**The formation energy of crystals that contain aluminium: finding a match to a target**

The target is a formation energy of -0.756 eV/atom, within 0.100 eV/atom, among 15 crystals that contain aluminium. Each candidate is calculated separately with LDA in VASP.

For each candidate, the mean nearest-neighbour distance is known from earlier calculations:

```
candidate,structure,mean nearest-neighbour distance (Å)
YScAl2N4,Pmmm,2.1608
AlGa4Sb3P2,R3m,2.4576
Al3InO6,R3,1.8847
NbAlO4,Cmmm,1.9241
YSc2AlN4,Pmmm,2.1566
AlInAsP,Pm,2.4307
AlInSbN,R3m,2.1402
ZnAl4Pt,I422,2.5840
ScAlN2,R-3m,2.0955
SrMg4Al,P-6m2,3.0010
Al6NiCu,P-6m2,2.4454
AlCuPt2,I4/mmm,2.6156
Al7Pd3,Im-3m,2.5351
InAlN2,R-3m,2.1245
NbAlMo2,P4/mmm,2.6922
```

For crystals that contain aluminium, earlier results link a larger mean nearest-neighbour distance to a higher formation energy in most cases, which guides the choice of candidate.

1. First comes AlInSbN, which gives -0.092 eV/atom.
2. This is above the target. A candidate with a smaller mean nearest-neighbour distance should help, and NbAlO4 has one, at 1.9241 Å. Its result is -3.209 eV/atom.
3. The last two results, joined by a straight line, suggest a mean nearest-neighbour distance of about 2.0942 Å. Among the rest, ScAlN2 (2.0955 Å) is nearest. It gives -1.899 eV/atom.
4. That is too low, so a crystal with a larger mean nearest-neighbour distance comes next: InAlN2, with 2.1245 Å. It gives -0.695 eV/atom.

That meets the target of -0.756 eV/atom, and the search stops after four runs.